Which strain along [1-100] under uniaxial stress gives MgIn2S4 (P6_3mc) the volume per atom we want?

At which strain along [1-100] under uniaxial stress does the volume per atom of MgIn2S4 (P6_3mc) reach 23.347 Å³, within 0.005 Å³? We answer this with r2SCAN+D3(BJ) calculations in VASP. The available runs cover -1, -0.5, 0, +0.5 and +1 %, and no other settings.

The first run, at 0 %, gives 23.306 Å³.

We move to +1 %, since the value so far is too low and stretching a crystal usually gives it more volume. This run gives 23.349 Å³.

That meets the target of 23.347 Å³ within the tolerance, and the search ends.